The question is at which number of layers the band gap of In2SeS (R3m) reaches 1.315 eV, to within 0.060 eV. Calculations with GPAW 26.7.0 at the HSE06@PBE level are used to answer it. Before these calculations, the structures were relaxed using PBE+D3(BJ). Calculations are, however, available only at 1, 2, 3 and 4 layers, so the answer must be drawn from these settings alone.

The first run, at 3 layers, gives 1.543 eV.

The value exceeds the target. Since one run alone does not reveal the direction of change, a further calculation is performed at 4 layers, yielding 1.353 eV.

The result lies within the tolerance, so no further runs are needed.